The target is a mean nearest-neighbour distance of 2.431 Å for KLiHI (P4mm), with a tolerance of 0.002 Å. We vary the biaxial strain in the (100) plane and compute each setting with PBE in VASP 6.6.1. The setup permits runs at -1.5, 0, +1.5 and +3 %. No intermediate or further settings enter the calculation.

The first run, at +1.5 %, gives 2.418 Å. The current value is too low. Since stretching a crystal usually moves its atoms apart, the search moves to +3 %, which gives 2.432 Å. With this result inside the tolerance around the target of 2.431 Å, the search concludes after two runs.